This entry searches 11 crystals that contain silicon for one with a phonon-limited hole mobility at 300 K of 801.3 cm²/(V s), within 50.0 cm²/(V s). Each candidate is calculated in turn with r2SCAN in VASP. For the mobility, the bands were fitted to HSE06 in VASP, and the electron–phonon couplings come from a GGA in Quantum ESPRESSO.

For each candidate, the band gap is known from earlier calculations:

| candidate | structure | band gap (eV) |
|---|---|---|
| AlSiP | P3m1 | 1.3 |
| BSi2As | I-42d | 0.3 |
| InSiCN | P3m1 | 1.9 |
| TiPtSi | half-Heusler | 1.1 |
| SiGe5 | P3m1 | 0.6 |
| SiGe | zinc blende | 0.8 |
| Si7Ge | P-4m2 | 0.7 |
| Si2BP | I-42d | 0.6 |
| SiC | zinc blende | 1.7 |
| BeSiN2 | I-42d | 4.2 |
| SiC | Pnnm | 0.5 |

As a guide, earlier results show that crystals that contain silicon with a larger band gap mostly have a lower phonon-limited hole mobility at 300 K. First up is SiGe5, with a result of 1982.8 cm²/(V s). Too high. Moving to a larger band gap, the next choice is InSiCN (1.9 eV), which yields 53.4 cm²/(V s). A straight line through the last two results puts the target at a band gap of about 1.4 eV. Of the candidates left, AlSiP comes nearest, at 1.3 eV, and gives 137.7 cm²/(V s). That is too low, so the next candidate has a smaller band gap: Si7Ge, with 0.7 eV. It gives 759.8 cm²/(V s). This is the crystal that was being looked for, so the search ends here.